### Finding the pressure that gives Al4CuPt (P4/mmm) a target volume per atom

The target here is a volume per atom of 16.47 Å³ for Al4CuPt (P4/mmm), accepted within 0.06 Å³. Runs at different values of the pressure are calculated with EAM in LAMMPS until one meets it. Calculations are possible at 0, 2, 4 and 6 GPa. Settings in between these values are not covered.

The first run, at 0 GPa, gives 17.40 Å³.

So far the value is too high. It is known that pressure lowers the volume per atom, and this points to 4 GPa as the next setting. The run there returns 16.51 Å³. The search is complete after two runs, because this value is within the tolerance.